## Which of the crystals of space group C2 has the formation energy I was after

Which of 11 crystals of space group C2 has a formation energy of -2.756 eV/atom, within 0.050 eV/atom? I worked through them one at a time with r2SCAN+D3(BJ) calculations in the unnamed plane-wave code. I started from the mean atomic mass, which is known for all candidates:

```
candidate	mean atomic mass (u)
AlGa2In3Sb6	103.45
ScAlGa2In4N8	48.92
TeSe	103.29
AlGa2In3P6	58.06
GaAg2BSe2S2	64.79
GaPSe2S2	53.79
MgSi2SnO7	28.29
ScPSe2S2	49.67
ZrHf2Te2Se2S2	102.83
AlPSe2S2	46.67
InPSe2S2	61.31
```

In earlier results for crystals of space group C2, the ones with a higher mean atomic mass mostly had a higher formation energy, which is what I used here.

For ZrHf2Te2Se2S2, my first candidate, the formation energy is -1.471 eV/atom.

This is too high, so a crystal with a lower mean atomic mass is next: AlGa2In3P6, with 58.06 u. It gives -0.454 eV/atom.

That result for AlGa2In3P6 goes against the trend, so the mean atomic mass alone doesn't decide it. I continued from this point. With the value too high, the next candidate is AlPSe2S2, with a lower mean atomic mass (46.67 u). It yields -0.610 eV/atom.

Since the value is too high, the next choice is MgSi2SnO7, whose mean atomic mass is lower at 28.29 u. The result is -2.754 eV/atom.

This is the one, and the search ends here.